To find the biaxial strain in the (0001) plane that brings the in-plane stress of MnRuO3 (R3c) to -3.383 GPa, within a tolerance of 0.300 GPa, a sequence of PBE calculations was run with the unnamed code. Calculations are available only at -2, -1, +1 and +2 %, so the answer has to be drawn from these settings.

Starting at -1 %, one obtains -1.689 GPa. The result so far was too high, and since more stretching needs more tensile stress, the next run used -2 %, which gave -3.424 GPa.

Since this meets the target of -3.383 GPa within the tolerance, the search ended here, having required two runs in all. Interpolated between the runs, the setting for a value of precisely -3.383 GPa is about -1.98 %.